# A substitution energy target and a screen of tin-doped crystals

Here the task is to pick, out of 13 tin-doped crystals, one whose substitution energy is 2.6 eV, within 0.3 eV. Each candidate is run separately with r2SCAN in the unnamed plane-wave code. For each candidate, the distance to the site's neighbours is available from earlier calculations:

\begin{tabular}{lrrr}
\hline
candidate & crystal structure & defect & mean distance to neighbours (Å) \\
\hline
GaInN2 & Cm & Sn-doped, cell of 36 atoms & 2.1010 \\
AlGa3O6 & R3 & Sn-doped, cell of 40 atoms & 2.1483 \\
Al6As3P2N & P31m & Sn-doped, cell of 36 atoms & 2.3584 \\
Zr2InC & P6\_3/mmc & Sn-doped, cell of 32 atoms & 3.2636 \\
InRh & CsCl type & Sn-doped, cell of 32 atoms & 2.7370 \\
LaGa2PtIr & Cmme & Sn-doped, cell of 30 atoms & 2.6192 \\
Ag3SbS3 & R3c & Sn-doped, cell of 42 atoms & 2.5454 \\
Ba3Nb2O8 & R-3m & Sn-doped, cell of 26 atoms & 1.9503 \\
ScAlGa2O6 & R3 & Sn-doped, cell of 40 atoms & 2.1316 \\
ScTlS2 & P6\_3/mmc & Sn-doped, +1\% biaxial strain in the (0001) plane, cell of 32 atoms & 2.6453 \\
Cs2AlAgCl6 & Fm-3m & Sn-doped, cell of 40 atoms & 2.6102 \\
Sr2Ti2Sb2OF2 & I4/mmm & Sn-doped, cell of 36 atoms & 2.8895 \\
ZnSb & Pbca & Sn-doped, cell of 32 atoms & 2.7257 \\
\hline
\end{tabular}

Among tin-doped crystals, a larger distance to the site's neighbours mostly goes with a lower substitution energy, at least in earlier results. That is a useful guide here. I began with Sn-doped Zr2InC and got a substitution energy of -0.4 eV. That is too low, so a crystal with a smaller distance to the site's neighbours comes next: Sn-doped Sr2Ti2Sb2OF2, whose distance to the site's neighbours is 2.8895 Å. It gives 1.0 eV. The last two results, joined by a straight line, reach the target at a distance to the site's neighbours of about 2.4620 Å. So next is Sn-doped Ag3SbS3, with 2.5454 Å, giving 0.2 eV. That moved away from the target for Sn-doped Ag3SbS3, so the rule based on distance to the site's neighbours clearly has limits. With the last result too low, Sn-doped AlGa3O6 follows (distance to the site's neighbours 2.1483 Å, which is smaller), and it gives 3.5 eV. Drawing a straight line through the last two points, the target sits near a distance to the site's neighbours of 2.2566 Å. The closest remaining candidate is Sn-doped Al6As3P2N at 2.3584 Å, which gives 2.7 eV. It falls within the tolerance, so the crystal has been found.